# Which biaxial strain in the (001) plane gives SiO2 (C2/c) the wanted maximum zone-centre phonon frequency without LO shift

I want the biaxial strain in the (001) plane at which SiO2 (C2/c) has a maximum zone-centre phonon frequency without LO shift of 1290 cm⁻¹, to within 5 cm⁻¹. To find it, I run PBEsol calculations in the unnamed plane-wave code. I can only carry out calculations at -4.5, -3, -1.5 and 0 % and at no other setting.

The first run, at 0 %, gives 1195 cm⁻¹.

I began with the setting at the end of the range. The value there is too low, so the remaining candidates all lie on one side, and I continue with -1.5 %, which gives 1227 cm⁻¹.

I draw a straight line through the last two results. It meets the target near -4.5 %, so I run at -4.5 %, the closest setting, and get 1293 cm⁻¹.

The result lies within the tolerance, and I end the search.